### Notes on thickness of a hydrogen-capped film with (111) faces and the target ionisation energy of Ge (diamond)

Goal for Ge (diamond): find the thickness of a hydrogen-capped film with (111) faces that gives an ionisation energy of 4.160 eV, to within 0.010 eV. Runs are done in CP2K 2026.2 at the PBE level. Calculations are limited to 6.7, 10, 13.3 and 16.6 Å.

At 10 Å the result is 4.002 eV. The value is below the target. To learn the direction, 13.3 Å is tried next and gives 3.923 eV. The last step went the wrong way. On the other side, at 6.7 Å, the value is 4.155 eV. This meets the target of 4.160 eV. Search ends.